**Searching crystals of space group Amm2 for a target band gap**

Calculations with PBE in GPAW are run on one candidate at a time to find which of 13 crystals of space group Amm2 has a band gap of 0.5 eV, within 0.1 eV. For each candidate, the formation energy is already available from earlier calculations and is collected in the table that follows.

\begin{tabular}{lr}
\hline
candidate & formation energy (eV/atom) \\
\hline
Al3CoCuRu & -0.50 \\
MgFeS2O8 & -1.54 \\
Si2Sn3C3 & 0.83 \\
Ba3HfTi2O9 & -3.13 \\
Zr2HfSiO8 & -3.02 \\
BaTi2PbO6 & -2.67 \\
W2Si3Ge & -0.21 \\
Zr3CoPd2Ge3 & -0.80 \\
Cd3CoSe2S2 & -0.45 \\
Cu5AgSn2 & 0.03 \\
Ba2NbFeO6 & -2.48 \\
NiPd5Si2Ge & -0.58 \\
BaTiO3 & -3.07 \\
\hline
\end{tabular}

Among crystals of space group Amm2, earlier results indicate that a higher formation energy mostly goes with a smaller band gap, so the search was steered by the formation energy of each candidate. A first calculation, for Ba2NbFeO6, returns 0.0 eV. Since the value lies below the target, the search moves to a lower formation energy and takes Zr2HfSiO8 (−3.02 eV/atom), which yields 3.5 eV. Drawing a straight line through the two most recent results places the target near a formation energy of −2.56 eV/atom. The nearest remaining candidate is BaTi2PbO6 (−2.67 eV/atom), which yields 2.5 eV. For this search, the expected formation energy lay between −2.67 eV/atom and −2.48 eV/atom, as indicated by the results so far and by the rule used to choose candidates. Since no untried candidate has a formation energy in that window, the search was ended there. The closest value came from Ba2NbFeO6, at 0.0 eV.